# Which of the crystals of space group C2/m that contain oxygen has the wanted band gap?

This search covers 11 crystals of space group C2/m that contain oxygen. The target is a band gap of 3.005 eV, within 0.200 eV. We run LDA in VASP for one candidate at a time. Earlier calculations give the formation energy of each candidate. The table lists them.

| candidate | formation energy (eV/atom) |
|---|---|
| ScInCu2O4 | −2.01 |
| Ba4ZrSnO8 | −3.10 |
| MgSiO3 | −3.18 |
| Zn3CdO4 | −1.49 |
| Li3Cu2SbO6 | −1.67 |
| HfSn3O8 | −2.51 |
| Co2PdPtO4 | −1.19 |
| Ba4HfSnO8 | −3.14 |
| V2MnInO8 | −2.31 |
| Li3AlGa2O6 | −2.59 |
| Cr3SnO8 | −2.13 |

Earlier results for crystals of space group C2/m that contain oxygen show a pattern. Those with a higher formation energy mostly have a smaller band gap. This guides our choice.

Candidate 1 is Li3Cu2SbO6. We get a band gap of 0.000 eV. The value is below the target. So the next crystal should have a lower formation energy. Li3AlGa2O6 has −2.59 eV/atom, and it gives 4.780 eV. The linear estimate for the formation energy is about −2.25 eV/atom. No crystal left matches it exactly. V2MnInO8 comes closest with −2.31 eV/atom and gives 0.000 eV. A straight line through the last two results puts the target at a formation energy of about −2.49 eV/atom. Of the crystals left, HfSn3O8 comes nearest, with −2.51 eV/atom. It gives 2.115 eV. We made four runs toward the target of 3.005 eV. None of them found the wanted crystal. By the search rule and these results, its formation energy should be between −2.59 eV/atom and −2.51 eV/atom. There is no untried candidate in this range. The closest was HfSn3O8, with 2.115 eV.